# Shear strain between [110] and [001] and the band gap of SiC (zinc blende): locating a target value

The task is to find the shear strain between [110] and [001] at which SiC (zinc blende) has a band gap of 1.185 eV. A deviation of 0.006 eV is allowed. Each run is a calculation with LDA, done in ABINIT. The allowed settings are 0, +0.75, +1.5 and +2.25 %. We cannot run a calculation at any other setting.

The first setting is 0 %. The value there is 1.311 eV. Step 2. The value from the first run is too high. That run used an end setting, so all remaining settings lie on one side of it. We take +1.5 % next. The result is 1.228 eV. By a linear estimate, the target is reached at about +2.28 %. We take +2.25 %, the nearest setting. The run gives 1.181 eV. The result lies within the tolerance. We are done after three runs.